Picking a candidate from crystals of space group Fmm2 by minimum optical phonon frequency

The question is which of 15 crystals of space group Fmm2 has a minimum optical phonon frequency of 23.33 cm⁻¹, within 5.00 cm⁻¹. We calculate the minimum optical phonon frequency one candidate at a time with MACE-MPA-0 in MACE 0.3.16.

For each candidate, the bulk modulus from earlier calculations is listed below.

```
candidate,bulk modulus (GPa)
TaNb7P8,197.22
W3SiGe5,181.66
MnCoNi2B2,196.23
TaNbWSi6,233.54
SiSnS4,15.88
Fe3CoB2,233.26
Al3InAu2,84.61
Ta3MoSi2,258.15
Fe2CoNiB2,228.90
TaNb7N8,406.89
FeCoNi2B2,243.18
NbWMoSi6,256.69
TiTaAl9Mo,147.76
Al3InPd2,96.86
Zn2Al3In,57.90
```

Earlier results for crystals of space group Fmm2 show that a higher bulk modulus mostly goes with a higher minimum optical phonon frequency. We use that to guide the choice. For the first candidate, SiSnS4, the minimum optical phonon frequency is 16.09 cm⁻¹. We fell short, so the next pick has a higher bulk modulus. That is Al3InAu2, with 84.61 GPa, giving 19.83 cm⁻¹. So this is the one, and the search ends here.